# The lattice parameter c of Y2Si2O7 (C2/m) as a function of share of Y replaced by Sc

We want to find the share of Y replaced by Sc at which Y2Si2O7 (C2/m) has a lattice parameter c of 4.716 Å, to within 0.001 Å. The calculations use r2SCAN in the unnamed plane-wave code. Calculations can be done at 0, 10, 16.67 and 25 % and at no other settings.

At 10 %, the first result is 4.724 Å.

This lies above the target. To see which way the value moves, we run at 16.67 % as well and get 4.716 Å.

That is within the tolerance, so the search ends here after two runs.